The question here: at what biaxial strain in the (0001) plane does the volume per atom of GaInO3 (R3c) reach 11.04 Å³, within 0.04 Å³? We answer it with AM05 calculations in SIESTA 5.4.2. Calculations can be done at -3, -1.5, 0, +1.5 and +3 % and at no other settings.

The first run, at 0 %, gives 11.25 Å³. We are too high at the moment. Recall that stretching a crystal usually gives it more volume. Following that, we try -1.5 % next, which gives 11.05 Å³. That meets the target, so we stop after two runs.